A wanted Young's modulus among crystals of space group R3: work so far

The question is which of 12 crystals of space group R3 has a Young's modulus of 284.8 GPa, within 6.0 GPa. I answer it by calculating the candidates one after another with SevenNet-l3i5 in SevenNet. I start from earlier calculations, which give the mean nearest-neighbour distance for every candidate:

```
candidate  mean nearest-neighbour distance (Å)
ZrZn2GeO6                                1.964
KNaNb2O6                                 2.064
NaNb2AgO6                                2.021
LuY2ScO6                                 2.156
VAl6GaO12                                1.886
HfZn2GeO6                                1.961
Ti2RuBiO6                                2.029
FeRuBi2O6                                2.100
GaIn2BiO6                                2.101
TiZn2GeO6                                1.920
CoNi3O6                                  1.905
Hf3Si3N8                                 1.815
```

I used a trend from earlier results for crystals of space group R3. Those with a larger mean nearest-neighbour distance mostly have a lower Young's modulus.

Starting with GaIn2BiO6, I get 135.6 GPa for the Young's modulus. The value is below the target. I therefore chose VAl6GaO12, with its smaller mean nearest-neighbour distance of 1.886 Å, and got 287.6 GPa. This is the crystal I was looking for, so the search ends after two runs.